A target lattice parameter a of 6.4570 Å for LaSb (rock salt), within 0.0050 Å, is approached by varying the share of Sb replaced by Bi, with each run computed using PBEsol in Quantum ESPRESSO 7.5. The search was confined to the discrete settings 0, 25, 50, 75 and 100 %.

The first run, at 0 %, gives 6.4466 Å. The value from the first run at an extreme setting was found to be too low, which left settings on one side only. 25 % was taken next and gave 6.4727 Å. No setting meets the tolerance. The neighbouring settings 0 % and 25 % give results either side of the target of 6.4570 Å, but neither lies close enough. The nearer is 0 %, with 6.4466 Å, and a straight line between the two results reaches 6.4570 Å at about 10 %.